For BiSbTe2Se (R3m), the biaxial strain in the (0001) plane is sought that gives a maximum zone-centre phonon frequency without LO shift of 173.6 cm⁻¹, with a tolerance of 0.4 cm⁻¹. All runs use PBE+D3(BJ) in CP2K. No setting other than -0.75, 0, +0.75 and +1.5 % can be used in the runs.

The first run is made at 0 % and gives 170.8 cm⁻¹. Too low. To learn which direction raises it, the next run is at +1.5 %, which gives 165.5 cm⁻¹. Estimate (straight line through the last two runs): about -0.79 %. Next run at -0.75 %, nearest available. Result: 173.5 cm⁻¹. With this result inside the tolerance, the search is concluded.